The aim here is to find the pressure for which Si2GeN4 (Pm) has a maximum zone-centre phonon frequency without LO shift of 1024 cm⁻¹, to within 4 cm⁻¹. Calculations were carried out with the unnamed plane-wave code at the PBE level. Runs are available at 0, 5, 10 and 20 GPa and at no other settings.

A calculation at 20 GPa gives a value of 1089 cm⁻¹. Since the first run was made at an extreme setting and the value obtained was too high, the remaining settings all lie on one side. Of these, 5 GPa is the next, and it gives 1026 cm⁻¹. As this falls within the tolerance, the search stops, having taken two runs in total.